Tuning the lattice parameter c of NiSi (Pmmn) through the share of Si replaced by Al

At which share of Si replaced by Al does the lattice parameter c of NiSi (Pmmn) come to 4.7136 Å, within 0.0060 Å? This is determined here by calculations with PBEsol, carried out in VASP. Runs can be performed at 0, 6.25, 12.5 and 25 %, and at no settings in between.

We start at 6.25 %, where the calculation yields 4.6958 Å.

To learn which way the value moves, a second run is made at 0 %, since the result so far is too low. This run gives 4.6780 Å.

From the last two runs, a linear estimate puts the target at about 12.5 %. The closest setting available is 12.5 %, and there the result is 4.7240 Å.

Both neighbouring settings, 6.25 % and 12.5 %, miss the tolerance, although the target of 4.7136 Å lies between their results. The search therefore reports 12.5 % as the closest, with 4.7240 Å. Interpolating linearly between the two results gives an estimate of about 10.2 %.